A crystal with a maximum atomic spin moment of 3.5 μB, within 0.1 μB, is sought among 8 crystals of space group P-4m2. One candidate at a time is calculated with LDA (VWN) in FLEUR. Structure relaxation had been done separately with PBEsol.

The table below gives the density of states near the Fermi level of each candidate. All values come from earlier calculations.

```
candidate   DOS within 0.2 eV of the Fermi level (states/eV per atom)
FeCo2Ni4Pd                                                        1.1
FeCo2Ni4Pt                                                        1.1
Fe2Ni3Pt3                                                         1.0
Mn2Co3Au3                                                         0.9
Mn2Au3Ir3                                                         0.9
MnFeCo2Ni4                                                        1.1
Mn2Au3Rh3                                                         1.0
MnCo2Ni4Pd                                                        1.5
```

We rely on a trend found in earlier results for crystals of space group P-4m2. A higher density of states near the Fermi level there mostly comes with a smaller maximum atomic spin moment. This trend informs which candidate to try. The first candidate is MnFeCo2Ni4, with a maximum atomic spin moment of 2.6 μB. This result is too low, so the next candidate should have a lower density of states near the Fermi level. It is Mn2Co3Au3, with a density of states near the Fermi level of 0.9 states/eV per atom, and gives 3.6 μB. This crystal meets the target within the tolerance. The search is complete.